We search 12 crystals of two elements for an elastic constant C11 of 347.5 GPa, within 10.0 GPa. Each candidate needs its own calculation. These use PET-MAD-S 1.6 in UPET.

The volume per atom of each candidate was calculated earlier. The next table gives these values.

```
candidate  structure  volume per atom (Å³)
Si3Ge          P-4m2                  20.8
SiSn           P-3m1                  27.0
CaAl2         P6/mmm                  22.5
Ti2Ta           P3m1                  17.4
ScCu       CsCl type                  17.1
Ta7Nb          Im-3m                  18.2
TiAl          P4/mmm                  16.1
ZrHf5          P-6m2                  22.7
TaAg2         P6_422                  17.3
Ta3C2       P6_3/mmc                  13.3
WMo        CsCl type                  15.9
SrSn2         P4_332                  34.6
```

Earlier data on crystals of two elements help here. In these, the elastic constant C11 is mostly lower where the volume per atom is larger. This tells us which candidate to try.

We start with SrSn2. The result is 45.3 GPa. This is too low. So we pick a crystal with a smaller volume per atom: TiAl, with 16.1 Å³. It gives 217.3 GPa. The last result is too low. We therefore try Ta3C2, whose volume per atom of 13.3 Å³ is smaller. This gives 366.2 GPa. A linear estimate from the last two results points to a volume per atom near 13.7 Å³. The closest remaining candidate is WMo (15.9 Å³). The result is 348.5 GPa. The result is close enough to the target. This crystal is the answer.